Calculations with PBE+D3(BJ), run in Quantum ESPRESSO, are used to locate the biaxial strain in the (0001) plane at which the band gap of Se (P3_221) comes to 0.448 eV, with a tolerance of 0.010 eV. Calculations are available at 0, +0.8, +1.6 and +2.4 % and at no other settings.

The first run, at +1.6 %, gives 0.592 eV. This is too high. Since a single run does not show in which direction to move, a second run is made at +0.8 %. It gives 0.522 eV.

A linear estimate from the last two results puts the target near -0.05 %. The closest setting that can be used is 0 %, where the result is 0.450 eV. That is close enough to the target of 0.448 eV, so no further run is needed.

In the table below, the runs are listed once more, in the order in which they were performed.

| strain (%) | band gap (eV) |
|---|---|
| 1.6 | 0.592 |
| 0.8 | 0.522 |
| 0 | 0.450 |